Crystals that contain arsenic: screening for a target band gap

We search 13 crystals that contain arsenic for one with a band gap of 0.862 eV, within 0.050 eV, and calculate the band gap with PBE+D3 in VASP for one candidate at a time. A relaxation with PBEsol provides the crystal structures for these calculations. We already know the mean atomic mass of all candidates, as the following table shows.

```
candidate          mean atomic mass (u)
GaInAsP (Pmm2)                    72.61
Al2In2AsP3 (Amm2)                 56.43
GaAlAs2 (R3m)                     61.64
In4AsP3 (Amm2)                    78.39
GaInBiAs (R3m)                   117.11
GaInSbAs (P3m1)                   95.31
Ga3BAs4 (R3m)                     64.96
Mg4CuAs3 (P-6m2)                  48.19
Al3InAsP3 (Amm2)                  45.45
Al4AsP3 (Amm2)                    34.47
In2AsF (P4/nmm)                   80.89
Ga2In2AsP3 (Cm)                   67.12
In3BAs4 (R3m)                     81.87
```

Earlier results for crystals that contain arsenic show that those with a higher mean atomic mass mostly have a smaller band gap, and this guides the choice. For GaInSbAs, the first candidate, we get 0.000 eV. We are below the target and move to a lower mean atomic mass: GaAlAs2, at 61.64 u, yields 0.839 eV. This crystal meets the criterion, and the search closes.